### Search for the strain along [0001] under uniaxial stress at which Al4C3 (R-3m) reaches a given density

Task: find the strain along [0001] under uniaxial stress at which the density of Al4C3 (R-3m) reaches 2.93 g/cm³, within 0.01 g/cm³. Each run calculates the density with PET-OMAD-S in UPET. The available settings are -2, -1, 0, +1 and +2 %. Runs at other settings are not possible.

At 0 %, the first calculation gives 2.97 g/cm³.

The value is too high, and stretching a crystal usually lowers its density. The next setting is therefore +2 %, with a result of 2.93 g/cm³.

The tolerance is met, which completes the search after two runs.